A screen of crystals that contain nickel for a chosen transverse speed of sound

Among 11 crystals that contain nickel, we look for a transverse speed of sound of 3.23 km/s, give or take 0.04 km/s. The candidates are calculated one after another using PET-OMat-S in UPET 0.3.1. Earlier calculations give the volume per atom of each candidate, listed below.

| candidate | volume per atom (Å³) |
|---|---|
| CoNiRu (Imm2) | 11.614 |
| VNi3 (Pmmn) | 11.155 |
| AlNi2Cu3O6 (C2/m) | 10.810 |
| AlNiRhRu (F-43m) | 13.101 |
| MnNi6Pt5 (P4/mmm) | 13.123 |
| Al6CoNi2 (P-31m) | 13.747 |
| MnFeNi5Pt (Pmmm) | 11.878 |
| InNi2Sb (P4/mmm) | 16.313 |
| FeNiSi4 (R-3m) | 13.064 |
| TaNi6Si4 (P-6m2) | 11.989 |
| InCo2Ni (I4/mmm) | 13.119 |

Earlier results give us a hint for crystals that contain nickel. Those whose volume per atom is larger mostly have a transverse speed of sound that is lower, so we pick candidates with that in mind. We start with TaNi6Si4, whose transverse speed of sound comes out as 3.02 km/s. With the result below the target, the next choice is VNi3, which has a smaller volume per atom of 11.155 Å³. Its result is 3.25 km/s. That meets the target of 3.23 km/s, and this crystal is the one we were after.